Finding the biaxial strain in the (11-20) plane that gives Al3InO6 (R3) a chosen density

For Al3InO6 (R3), the density depends on the biaxial strain in the (11-20) plane. We look for the setting that gives 4.90 g/cm³, within 0.01 g/cm³, using SevenNet-0+D3(BJ) in SevenNet. The choice is restricted. Runs are possible at -1.5, 0, +1.5 and +3 %, and not at values in between.

Our first run is at 0 %. It yields 5.09 g/cm³.

Here the result is too high. Since stretching a crystal usually lowers its density, we can tell where to look rather than guess. The next run uses +3 %, and it yields 4.90 g/cm³.

The result lies within the tolerance, so no further runs are needed.